**The volume per atom of AlCuTe2 (I-42d) as a function of the strain along [110] under uniaxial stress**

To find out at which strain along [110] under uniaxial stress the volume per atom of AlCuTe2 (I-42d) equals 28.229 Å³ to within 0.030 Å³, a series of SevenNet-l3i5 calculations was run in SevenNet. Only the settings -2.4, -1.2, 0, +1.2 and +2.4 % were available for the runs.

Starting at -1.2 %, the calculation returns 27.842 Å³.

It is known that stretching a crystal usually gives it more volume. As the current value was too low, this pointed towards +1.2 %, and that run returned 28.108 Å³.

From a linear estimate based on the last two runs, the target should be reached at about +2.3 %. Running at the nearest available setting, +2.4 %, gives 28.241 Å³.

That is within the tolerance, so this run concluded the search.